The share of Ga replaced by In at which the volume per atom of Ga3AsP2 (Cmc2_1) reaches 21.9 Å³, within 0.3 Å³, was determined by calculations with PBEsol in VASP 6.6.1. Runs can only be carried out at the following settings: 0, 16.7, 66.7, 83.3 and 100 %.

The first run, at 0 %, gave 20.9 Å³.
Since the first run already used an extreme setting and its value came out too low, the search could only continue in one direction. The next run was made at 66.7 %, which gave 24.3 Å³.
From a straight line through the last two runs, the target is expected at about 20 %. The closest available setting is 16.7 %, and it gave 21.7 Å³.
The tolerance is met by this value, so the search was concluded.